Crystals that contain indium with a target formation energy: a computational search

To identify which of 14 crystals that contain indium has a formation energy of -1.88 eV/atom within 0.10 eV/atom, we compute the formation energy of individual candidates sequentially with SevenNet-0 in SevenNet.

The following table gives the mean nearest-neighbour distance of the candidates, taken from previous calculations.

| candidate | structure | mean nearest-neighbour distance (Å) |
|---|---|---|
| In8Ag3Au | Pm-3m | 2.907 |
| AlIn3O6 | Cm | 2.017 |
| Li6GaIn5 | P3m1 | 2.904 |
| AlInCu2Sn2O8 | C2/m | 2.005 |
| KInCu | half-Heusler | 3.069 |
| HfNbIn2Si2 | P-3m1 | 2.804 |
| InAgS2 | I-42d | 2.526 |
| AlIn4Sb5 | I-4 | 2.794 |
| In2SiGeO7 | Pm | 1.773 |
| Al3InN4 | P3m1 | 1.925 |
| Sc3GaInN5 | Cm | 2.214 |
| LuAlGaInO6 | Cm | 1.938 |
| ScInO3 | R3c | 2.099 |
| ScAlIn2O4 | P-3m1 | 2.118 |

Earlier results for crystals that contain indium show that those with a larger mean nearest-neighbour distance mostly also have a higher formation energy. This tendency guides the choice of candidates. For the first candidate, AlInCu2Sn2O8, the calculation yields -1.43 eV/atom. The value lies above the target. The next candidate, In2SiGeO7, has a smaller mean nearest-neighbour distance of 1.773 Å and gives -1.90 eV/atom. This identifies the crystal sought, and no further candidates need to be examined.